The target is a band gap of 0.29 eV for Mo4Te5S3 (Cm), within 0.01 eV. The setting to vary is the share of S replaced by Se. Each run uses rev-vdW-DF2 in VASP 6.6.1. We can run the calculation at 0, 33.3, 66.7 and 100 %, and at no other setting.

A run at 66.7 % comes first. It returns 0.41 eV.

The value lies above the target. The direction is not yet known. So we try 33.3 %, which gives 0.35 eV.

Right direction, too small a step. The next run goes further, to 0 %. It returns 0.29 eV.

That lies within the tolerance. The search took three runs.